# A crystal with the wanted band gap among crystals that contain aluminium

Which of these 10 crystals that contain aluminium has a band gap of 1.136 eV, within 0.060 eV? I calculated the band gap one candidate at a time with revPBE+D3(BJ) in GPAW. We already have the mean nearest-neighbour distance for all candidates from earlier calculations:

| candidate | mean nearest-neighbour distance (Å) |
|---|---|
| Al3InN4 (P3m1) | 1.91 |
| Al2GaSb3 (P3m1) | 2.64 |
| AlGaBi2 (P3m1) | 2.73 |
| GaAlSb2 (P3m1) | 2.64 |
| Al2GaP3 (P3m1) | 2.35 |
| AlGaBiSb (P3m1) | 2.67 |
| AlH3 (Fd-3m) | 1.71 |
| AlInSbP (Pmm2) | 2.50 |
| Al4Se3S (P3m1) | 2.41 |
| Al2SeS (P-6m2) | 2.38 |

Earlier results for crystals that contain aluminium show that those with a larger mean nearest-neighbour distance mostly have a smaller band gap. That guides which candidate to try.

First candidate: AlInSbP. Its band gap comes out at 0.421 eV. That's too low, so next is a crystal with a smaller mean nearest-neighbour distance: Al2SeS, at 2.38 Å. It gives 1.169 eV. This crystal fits the target of 1.136 eV. The search ends here.